To find the biaxial strain in the (100) plane giving LiC (Immm) a mean nearest-neighbour distance of 1.7000 Å (tolerance 0.0010 Å), a series of PET-OMAD-S calculations was run in UPET 0.3.1. Calculations are available only at the following settings: -2.25, -1.5, -0.75 and 0 %.

The search starts at 0 %, with a result of 1.7184 Å.

The last value is too high. Because stretching a crystal usually moves its atoms apart, the search moves to -0.75 %. The result there is 1.7090 Å.

A linear estimate from the last two points puts the target near -1.47 %. The run at -1.5 %, the closest available setting, gives 1.6998 Å.

The deviation from the target is within the tolerance, which ends the search.